Search among crystals that contain hafnium for a target maximum zone-centre phonon frequency without LO shift

The maximum zone-centre phonon frequency without LO shift of 12 crystals that contain hafnium is calculated one candidate at a time, with PBE in VASP 6.6.1, until one reaches 816.3 cm⁻¹ within 20.0 cm⁻¹. Earlier calculations give the mean nearest-neighbour distance for each candidate, as follows.

```json
[
  {"candidate": "HfCuSb (half-Heusler)", "mean nearest-neighbour distance (Å)": 2.7912},
  {"candidate": "HfTiSn2O6 (Pmm2)", "mean nearest-neighbour distance (Å)": 2.0119},
  {"candidate": "HfSi3C4 (P3m1)", "mean nearest-neighbour distance (Å)": 1.9317},
  {"candidate": "MgHfO3 (R-3)", "mean nearest-neighbour distance (Å)": 2.0439},
  {"candidate": "ZrHfSn2O6 (P4/mmm)", "mean nearest-neighbour distance (Å)": 2.2439},
  {"candidate": "ZrHfS4 (I-4m2)", "mean nearest-neighbour distance (Å)": 2.5328},
  {"candidate": "ZrHfO4 (I-4m2)", "mean nearest-neighbour distance (Å)": 2.0749},
  {"candidate": "HfC (rock salt)", "mean nearest-neighbour distance (Å)": 2.3236},
  {"candidate": "Zr2HfTiO8 (I-42m)", "mean nearest-neighbour distance (Å)": 1.9898},
  {"candidate": "SrHfSb2S2 (P4mm)", "mean nearest-neighbour distance (Å)": 2.7592},
  {"candidate": "Ba2HfTiO6 (Pmm2)", "mean nearest-neighbour distance (Å)": 2.1561},
  {"candidate": "HfO2 (P2_1/c)", "mean nearest-neighbour distance (Å)": 2.0798}
]
```

Earlier results for crystals that contain hafnium show that a larger mean nearest-neighbour distance mostly goes with a lower maximum zone-centre phonon frequency without LO shift. This guides the choice of candidates.

HfCuSb is calculated first and gives 166.6 cm⁻¹.

The value lies below the target, so Zr2HfTiO8 is chosen for its smaller mean nearest-neighbour distance, 1.9898 Å. It yields 723.6 cm⁻¹.

The value falls short of the target, so the next candidate has a smaller mean nearest-neighbour distance. HfSi3C4, at 1.9317 Å, gives 857.5 cm⁻¹.

No candidate was found for the target of 816.3 cm⁻¹. The expected mean nearest-neighbour distance lies between 1.9317 Å and 1.9898 Å, as set by the results and the search rule, and no untried candidate has a value there. HfSi3C4 came closest, with 857.5 cm⁻¹.